## FeNi6Pt (P4/mmm): mean nearest-neighbour distance as controlled by biaxial strain in the (001) plane

Target: a mean nearest-neighbour distance of 2.44 Å ± 0.01 Å for FeNi6Pt (P4/mmm). The setting varied is biaxial strain in the (001) plane, and each run is an EAM calculation in LAMMPS. The available settings are limited to -4.5, -3, -1.5 and 0 %.

The first run, at 0 %, gives 2.49 Å. It is known that stretching a crystal usually moves its atoms apart. As the value at this point was too high, -3 % was chosen next and returned 2.45 Å. The value is accepted, being within the tolerance, and the search ends.